Among 15 crystals of space group P3m1, the aim was to find one with a minimum direct gap of 1.35 eV, within 0.20 eV. Each candidate was calculated separately with HSE06 in VASP. For the geometry, structures that had previously been relaxed with LDA were used.

For all candidates, the mean atomic mass was already available, as shown in the table.

\begin{tabular}{lr}
\hline
candidate & mean atomic mass (u) \\
\hline
Cd2TeS & 96.12 \\
LaScO3 & 46.37 \\
GaAlP2 & 39.66 \\
MgZn3Cd2O6 & 45.10 \\
Sc2InN3 & 41.13 \\
YScGaN3 & 40.93 \\
Al2SbAs & 62.66 \\
Ga5InN6 & 45.62 \\
LaYO3 & 55.16 \\
Al3In3As5P & 69.25 \\
Zn5HgS6 & 59.99 \\
YInN2 & 57.94 \\
Ga3SbP2 & 65.48 \\
GaAlSb2 & 85.06 \\
Hg4SeS3 & 122.19 \\
\hline
\end{tabular}

Among crystals of space group P3m1, a higher mean atomic mass had mostly come with a smaller minimum direct gap in earlier results, so this trend was followed when picking candidates. For the first candidate, Cd2TeS, the minimum direct gap was 0.98 eV. This was too low, so a crystal with a lower mean atomic mass was chosen next: GaAlSb2, whose mean atomic mass was 85.06 u. It gave 0.97 eV. With GaAlSb2, the value moved away from the target instead of toward it. This showed that the mean atomic mass alone did not decide the result, and the search was continued. To bring the value up, a candidate with a lower mean atomic mass was needed. The choice was Al3In3As5P, at 69.25 u, and its result was 1.48 eV. This identified the crystal that had been sought, so no more candidates were checked.